Search among crystals of space group C2/m that contain nitrogen for a crystal with a set band gap

It is to be found which of 13 crystals of space group C2/m that contain nitrogen reaches a band gap of 2.67 eV to within 0.07 eV. For this, HSE06@PBE calculations in GPAW 26.7.0 are run on one candidate at a time. Before the values were calculated, the structures were relaxed with PBEsol. Each candidate is listed below with its mean atomic mass, which was known beforehand.

```
candidate   mean atomic mass (u)
Zr2N2O                        45
Sr2SiCN4                      34
YAl6GaN8                      27
HfWN2O2                       70
Hf4SiGeN8                     66
SiGe4SnN8                     39
YAlGaN3                       38
NbNO                          41
Sr2ZrHfN4                     63
SrTaNO2                       63
GaIn3N4                       59
Al3InN4                       31
Zn3Si2GeN6                    34
```

In choosing candidates, use is made of earlier results for crystals of space group C2/m that contain nitrogen, in which a smaller band gap was mostly found where the mean atomic mass was higher. A first calculation was made for Sr2ZrHfN4, giving 1.26 eV. The value is too low. The search moves to a lower mean atomic mass. For Sr2SiCN4, with 34 u, the result is 2.66 eV. The target of 2.67 eV is met by this crystal, so the search is ended here.